**Finding the biaxial strain in the (001) plane that gives SiGe2C (P-4m2) a chosen strain normal to the plane**

The question was at which biaxial strain in the (001) plane the strain normal to the plane of SiGe2C (P-4m2) reached 1.43 %, within 0.10 %. We answered it with PBEsol calculations in GPAW. The available settings were -2, -1, +1 and +2 %. No others could be used.

The search began at +2 %, which gave -1.42 %. So far the result was too low. It is known that a crystal that is stretched in a plane usually gets thinner across it. That pointed to -1 % as the next setting. The run gave 0.73 %.

The linear estimate from the last two runs was about -2.0 %. The nearest setting we could use was -2 %. There the value was 1.43 %. The result was close enough to the target of 1.43 %. The search ended after three runs.